The strain along [100] under uniaxial stress at which the density of Zr2HfNbO8 (Pmm2) reaches 7.40 g/cm³, within 0.01 g/cm³, is sought by calculations with PBEsol in Quantum ESPRESSO 7.5. Only the settings -3, -1.5, 0, +1.5 and +3 % are available for runs.

The initial calculation is performed at 0 % and yields 7.46 g/cm³. The value obtained so far is too high. Since stretching a crystal usually lowers its density, +1.5 % was run next, and 7.42 g/cm³ was obtained. As the last step fell short, the search continues in the same direction at +3 %, where 7.37 g/cm³ is found. 7.40 g/cm³ is bracketed by the results for +1.5 % and +3 %, two neighbouring settings, but neither result is within the tolerance, so no setting is found. The nearest result, 7.42 g/cm³, was obtained for +1.5 %. Interpolation along a straight line between the two gives about +2.1 %.

The runs are summarized in the following table in order of execution.

| strain (%) | density (g/cm³) |
|---|---|
| 0 | 7.46 |
| 1.5 | 7.42 |
| 3 | 7.37 |